Using PBE in VASP, we look for the share of N replaced by C at which the lattice parameter a of Hf4N3 (I4/mmm) comes to 6.403 Å, with a tolerance of 0.007 Å. We can only run the calculations at 0, 33.3, 66.7, 83.3 and 100 %.

The search starts at 33.3 %, where the result is 6.446 Å. Because the result is too high and one run gives no direction, we add a run at 66.7 %, which yields 6.483 Å.

We reverse the direction and run at 0 %, on the other side, which gives 6.398 Å. This meets the target of 6.403 Å within the tolerance, and the search finishes after three runs. If we interpolate between the runs, we find that exactly 6.403 Å lies at about 3.5 %.